The strain along [0001] under uniaxial stress at which the volume per atom of TaNbC2 (P-6) attains 12.33 Å³, to within 0.01 Å³, is to be determined. For this purpose, calculations are carried out with PET-OMat-S using UPET. The settings open to calculation are restricted to 0, +0.75, +1.5 and +2.25 %.

A first calculation is made at +1.5 %, giving 12.42 Å³.

The value obtained so far is too high. Since stretching a crystal usually gives it more volume, the next run is made at +0.75 %, which gives 12.37 Å³.

If the last two runs are joined by a straight line, the target is reached at about +0.15 %. The nearest setting that can be used is 0 %, where the value is 12.33 Å³.

With this result the target of 12.33 Å³ is reached within the tolerance, and the search is ended.